## Locating the biaxial strain in the (0001) plane at which HgTe (P3_221) reached the desired minimum direct gap

Calculations with HSE06@PBE in GPAW were made to find at which biaxial strain in the (0001) plane the minimum direct gap of HgTe (P3_221) would come to 1.19 eV, with a tolerance of 0.01 eV. The calculations started from structures that had already been relaxed with PBE. No settings other than -2, -1, 0, +1 and +2 % could be used for the runs.

Starting at 0 %, the calculation gave 1.27 eV. As the result lay above the target and the direction was not yet known, a second run was made at −2 %. This gave 1.18 eV.

Since the value was within the tolerance, the search concluded, having required two runs in all. An interpolation between the runs placed a value of exactly 1.19 eV at about −1.78 %.